**Finding a target Grüneisen parameter among crystals of two elements**

Out of 11 crystals of two elements, we want one whose Grüneisen parameter comes to 1.608, with a tolerance of 0.050. The Grüneisen parameter is computed with r2SCAN in VASP, one candidate after another. Here are the bulk moduli of the candidates, all from earlier calculations.

| candidate | structure | bulk modulus (GPa) |
|---|---|---|
| AlAs | zinc blende | 76.63 |
| InS | Pnnm | 28.79 |
| Al3Ni5 | Cmmm | 187.05 |
| HgTe | P3_221 | 13.91 |
| Si7Sn | Amm2 | 86.41 |
| Al2O3 | R-3c | 259.72 |
| MgTe | R3m | 37.86 |
| ZrO2 | P2_1/c | 187.28 |
| TiMo | Cmmm | 183.99 |
| TiSe | WC type | 123.19 |
| CoSi | P2_13 | 247.37 |

Earlier results for crystals of two elements show that those with a higher bulk modulus mostly have a larger Grüneisen parameter. We use this to guide the choice.

The first candidate is TiMo, and its Grüneisen parameter comes out as 1.720. To bring the result down, we choose Si7Sn, whose bulk modulus of 86.41 GPa is lower. Its result is 0.542. The value is below the target, so we go to a higher bulk modulus. TiSe, with 123.19 GPa, gives 1.583. TiSe, with 1.583, meets the target of 1.608. That took three runs.